The question is: what biaxial strain in the (0001) plane brings the strain normal to the plane of LiAlO2 (R-3m) to 0.115 %, to within 0.020 %? The calculations use PBEsol in Quantum ESPRESSO. Runs can be done at -1, -0.5, +0.5 and +1 %, and at no other setting.

The first setting tried is -1 %, which gives 0.239 %.

The next run uses +0.5 % and gives -0.120 %. This choice follows from two facts: the value so far is too high, and a crystal that is stretched in a plane usually gets thinner across it.

A linear estimate from the last two runs puts the target near -0.48 %. We use the closest available setting, -0.5 %. It gives 0.120 %.

This lies within the tolerance around the target, and the search is complete after three runs.